Among 13 crystals with the wurtzite structure, a crystal is sought with a basal-plane thermal expansion coefficient at 300 K of 4.6 ×10⁻⁶/K, within a tolerance of 0.2 ×10⁻⁶/K. The basal-plane thermal expansion coefficient at 300 K of each candidate is calculated in turn with PBEsol, using Quantum ESPRESSO 7.5.

The Debye temperature of each candidate is known from earlier calculations and is listed below.

```
candidate  elastic Debye temperature (K)
GaSb                               252.1
AlSb                               279.4
GaP                                429.7
InN                                373.4
ZnSe                               270.0
AlN                                918.8
SnC                                477.3
BN                                1903.9
BeO                               1237.1
GaN                                615.9
CuI                                186.8
ZnS                                352.6
BAs                                682.1
```

In earlier results for crystals with the wurtzite structure, the Debye temperature and the basal-plane thermal expansion coefficient at 300 K mostly move in opposite directions, those with a higher Debye temperature having a smaller basal-plane thermal expansion coefficient at 300 K. This serves as a guide to the choice.

CuI is calculated first and gives 13.3 ×10⁻⁶/K.

Being too high, this value points to a crystal with a higher Debye temperature. BN, with 1903.9 K, is calculated next and gives 1.7 ×10⁻⁶/K.

Being too low, this value points to a crystal with a lower Debye temperature. BeO, with 1237.1 K, is calculated next and gives 4.5 ×10⁻⁶/K.

This crystal is therefore the one sought, and the search ends.